The aim was to find the share of Si replaced by Sb at which the distance to the site's neighbours of TiSi (Pnma) reached 2.75 Å, within 0.01 Å. This was determined by calculations with PBEsol in Quantum ESPRESSO. Only the settings 0, 6.25, 12.5 and 25 % were open to calculation.

The run at 0 % came first and gave 2.56 Å. The first run, at an extreme setting, had fallen short of the target. With only one direction open, 6.25 % came next. Its result was 2.68 Å. A straight line through the last two runs reached the target at about 9.9 %. The nearest available setting, 12.5 %, gave 2.70 Å. From the last two runs, a linear estimate placed the target at roughly 28.1 %. The nearest setting available was 25 %, which gave 2.74 Å. This lay within the tolerance, and no further settings were tried.